# Screening crystals that contain sulfur by band gap

Using r2SCAN+D3(BJ) in GPAW 26.7.0, we searched among 15 crystals that contain sulfur for one whose band gap is 1.717 eV, allowing a deviation of 0.070 eV, and calculated the candidates one by one. Before these calculations, the crystal structures had been relaxed with PBEsol. The mean atomic mass of every candidate is already known and is listed in the table below.

| candidate | mean atomic mass (u) |
|---|---|
| Zn3Cd3Se5S (P3m1) | 80.02 |
| CdPbSeS (R3m) | 107.66 |
| Zn2SeS (P-4m2) | 60.45 |
| Li8Te3S (Pm-3m) | 39.20 |
| Ga2HgS4 (I-4) | 66.90 |
| Ga4SeS3 (Pm) | 56.76 |
| AlInCu2S4 (I-4) | 49.64 |
| Cs2S3 (Cmc2_1) | 72.40 |
| ZnCd2SeS2 (I-4m2) | 72.22 |
| Cd4Se3S (P-4m2) | 89.83 |
| Al2HgS4 (I-4) | 54.68 |
| KAg2PS4 (I-42m) | 51.76 |
| Au3AsS3 (R3c) | 108.86 |
| ZnCdSeS (P3m1) | 72.21 |
| ZnAg2SnS4 (I-42m) | 66.01 |

Earlier results for crystals that contain sulfur show that those with a higher mean atomic mass mostly have a smaller band gap, and this was used to guide the choice of candidates. We began with Cd4Se3S and obtained a band gap of 1.145 eV. With the value below the target, we moved to ZnCd2SeS2, whose mean atomic mass of 72.22 u is lower, and found 1.556 eV. The last two results, joined by a straight line, suggest a mean atomic mass of about 65.32 u. The nearest remaining candidate is ZnAg2SnS4 (66.01 u), for which we found 0.564 eV. Contrary to the trend we had relied on, ZnAg2SnS4 moved the result away from the target, which tells us that more than the mean atomic mass is at work. We went on with the search. As that fell short of the target, Li8Te3S followed, a crystal with a lower mean atomic mass (39.20 u), and it gave 2.826 eV. Drawing a straight line through the two most recent results points to a mean atomic mass of roughly 52.34 u. Among the candidates left, KAg2PS4 lies closest, at 51.76 u, and its calculation returned 1.714 eV. That matches the target of 1.717 eV, and the search was complete.